## Determination of the biaxial strain in the (001) plane at which Fe3NiB2 (Cmcm) attains a specified net spin moment per atom

This record addresses the following question: at which biaxial strain in the (001) plane does the net spin moment per atom of Fe3NiB2 (Cmcm) reach 0.916 μB, within 0.004 μB? The answer is determined by calculations with PBEsol in VASP. Calculations are available only at the following settings: -2, -1, 0, +1 and +2 %.

The first run, at 0 %, gives 0.896 μB. As the result falls short of the target and its dependence is not yet known, a further run is made at +1 %. It gives 0.916 μB. The search therefore ends, having required two runs in total.